For WMoTe4 (P-6m2), the pressure is varied until the lattice parameter c reaches 13.3751 Å within 0.0400 Å. All runs use r2SCAN+rVV10 in VASP. Only the settings 0, 1.5, 3, 4.5 and 6 GPa are supported for runs.

Starting at 0 GPa, the run returns 14.2223 Å. 3 GPa is chosen next because the value is too high and pressure usually shortens the lattice parameters. The calculation returns 13.6787 Å. A straight line through the last two runs reaches the target at about 4.7 GPa. The nearest available setting is 4.5 GPa, which gives 13.5213 Å. Drawing a straight line through the last two results puts the target near 5.9 GPa. The next run uses 6 GPa and gives 13.3960 Å. The target of 13.3751 Å is met within the tolerance after four runs.